## Search over biaxial strain in the (001) plane for a wanted density of ScAl2InO6 (P2_1/c)

The biaxial strain in the (001) plane at which the density of ScAl2InO6 (P2_1/c) reaches 4.76 g/cm³, within 0.01 g/cm³, was determined by calculations with r2SCAN in the unnamed code. The answer has to be looked for among -1, -0.5, 0, +0.5 and +1 %, since runs are possible at these settings only.

The first run, at 0 %, gave 4.72 g/cm³. The run so far gave a value that is too low, and stretching a crystal usually lowers its density. This points towards -0.5 %, which was run next and gave 4.75 g/cm³. The tolerance is met by this value, so the search was concluded.